The goal is to find the biaxial strain in the (001) plane at which the mean nearest-neighbour distance for SnO2 (rutile) comes to 2.0678 Å, within 0.0004 Å. I ran rigid-ion Morse calculations in LAMMPS at several settings. We can only run at 0, +1.5, +3 and +4.5 %, which means the closest match among those is the best we can report.

First run: 0 %, giving 2.0393 Å. The value so far is too low. Since stretching a crystal usually moves its atoms apart, the next setting to try is +3 %, which gave 2.0687 Å. Between 0 % and +3 % the value crosses the target, so +1.5 % is next. It comes out at 2.0677 Å. This one is inside the tolerance, which ends the search.